Which of 13 crystals of space group Cm has a formation energy of -0.7510 eV/atom, within 0.1000 eV/atom? We answer this by calculating the formation energy of one candidate after another with PBEsol in VASP 6.6.1.

Values of mean nearest-neighbour distance for all candidates, known from earlier calculations, are collected in the table below.

| candidate | mean nearest-neighbour distance (Å) |
|---|---|
| Zn5CdSe3S3 | 2.367 |
| Al6SbN5 | 1.931 |
| Cd5HgSeS5 | 2.536 |
| Ga3InSb2N2 | 2.176 |
| Ta2NbWO6 | 2.062 |
| HfTiV2O8 | 1.870 |
| GaTlTeSe | 2.636 |
| AlGaIn3As4P | 2.486 |
| AlIn4As5 | 2.565 |
| Y2TiSiO7 | 1.805 |
| Al2GaP2N | 2.073 |
| GeSnSe2 | 2.757 |
| YInN2 | 2.336 |

Earlier results for crystals of space group Cm show that those with a larger mean nearest-neighbour distance mostly have a higher formation energy. This guides the choice of candidates.

We start with YInN2, which gives -0.8811 eV/atom. This is below the target, so a crystal with a larger mean nearest-neighbour distance is next: Zn5CdSe3S3, with 2.367 Å. It gives -0.6986 eV/atom. The search is thus complete after two runs, with this crystal as the result.